Task: find the biaxial strain in the (11-20) plane that brings the volume per atom of W4MoN5 (P-6m2) to 10.10 Å³ (tolerance 0.01 Å³). Method: r2SCAN, program: VASP. Only the following settings are available for calculation: -1.5, -1, -0.5 and 0 %.

The search begins at 0 %, where the value is 10.23 Å³.
The current result is too high. It is known that stretching a crystal usually gives it more volume. The search therefore moves to -0.5 %, which yields 10.17 Å³.
A line through the last two points meets the target at about -1.08 %. The run at -1 %, the nearest setting, yields 10.10 Å³.
This meets the target 10.10 Å³ within the tolerance. The search ends, having taken three runs.